For Ge5Sn3 (P3m1), we look for the biaxial strain in the (0001) plane at which the density equals 5.48 g/cm³ within a tolerance of 0.01 g/cm³. The answer is found by running GFN1-xTB calculations in tblite 0.8.0 at several settings. The settings available for runs are -1, -0.5, 0, +0.5 and +1 %, and each run uses exactly one of them.

Starting at 0 %, the value obtained is 5.46 g/cm³.

The result up to here was too low. Given that stretching a crystal usually lowers its density, the appropriate next setting was -1 %, and it gave 5.51 g/cm³.

Drawing a straight line through the two most recent results puts the target at about -0.40 %. The closest setting that can be used is -0.5 %, which gives 5.48 g/cm³.

As this lies within the tolerance of the target, the search ended at this point.